Si3GeSn2 (Imm2): setting the density by biaxial strain in the (001) plane

Goal of this search: a density of 4.682 g/cm³ for Si3GeSn2 (Imm2), with a tolerance of 0.010 g/cm³. The setting varied is biaxial strain in the (001) plane. Calculations use LDA in CP2K. We may pick from -2, -1, 0, +1 and +2 %. No other setting can be run.

The search begins at +1 %, with a result of 4.520 g/cm³. Our value is too low. Because stretching a crystal usually lowers its density, the search moves toward -1 %. That run gives 4.627 g/cm³. Draw a straight line through the last two results. It hits the target at about -2.0 %. We run the nearest setting, -2 %, and get 4.683 g/cm³. This is within the tolerance. The search ends.